Using PBEsol in VASP 6.6.1, we look for the pressure at which ZnNiSn2 (P-3m1) reaches a minimum optical phonon frequency of 135.62 cm⁻¹, allowing 1.00 cm⁻¹ either way. Runs can only be done at the following settings: 0, 2.5, 5 and 7.5 GPa.

Our first run is at 0 GPa, with a result of 119.96 cm⁻¹. With the first run at one end of the range and its value too low, the remaining choices all lie on one side. Running 2.5 GPa gives 127.26 cm⁻¹. Drawing a straight line through the last two results puts the target near 5.4 GPa. We run the closest setting, 5 GPa, and get 135.08 cm⁻¹. The target of 135.62 cm⁻¹ is met within the tolerance, and the search ends here.